Screening crystals that contain tantalum for a target Debye temperature

Which of 8 crystals that contain tantalum has a Debye temperature of 292.04 K, within 4.00 K? To find out, the Debye temperature is calculated with MACE-MPA-0 in MACE, one candidate at a time. For each candidate, the table below gives its mean atomic mass, which is known beforehand.

```
candidate,structure,mean atomic mass (u)
LiTa2AgS6,Cmmm,66.9
ScTaZnRe,F-43m,119.4
TaGaC2,R3m,68.7
Ta2Nb3As5,C2/m,101.5
Ca2LaTaO6,C2/m,49.6
YScTa2O8,P2,52.0
TaRuW,Amm2,155.3
HfTaNi6,P-6m2,88.9
```

Among crystals that contain tantalum, a higher mean atomic mass has mostly gone with a lower Debye temperature in earlier results, and the search uses this to pick candidates.

Calculated first, YScTa2O8 yields a Debye temperature of 399.81 K.

The result lies above the target. We move to a crystal with a higher mean atomic mass, Ta2Nb3As5 (101.5 u), and get 292.86 K.

The value lies within the tolerance, which makes this crystal the answer to the search.